### Finding the share of Ga replaced by B at which GaAlN2 (P3m1) reaches a target lattice parameter a

For GaAlN2 (P3m1), which share of Ga replaced by B brings the lattice parameter a to 3.142 Å? We accept a result within 0.010 Å. Calculations are done with PET-MAD-S 1.6, using UPET 0.3.1. The available settings are 0, 33.3, 66.7 and 100 %. No other values can be run.

First run: 100 %. Result: 2.850 Å. As the first run was made at an end of the range and fell short, there is just one direction left to explore. Trying 66.7 % gives 2.937 Å. The direction is right, so we keep going. At 0 %, the result is 3.143 Å. The tolerance is met, and no further run is needed. To hit 3.142 Å exactly, the setting would be about 0.3 %. This is an interpolation between the runs.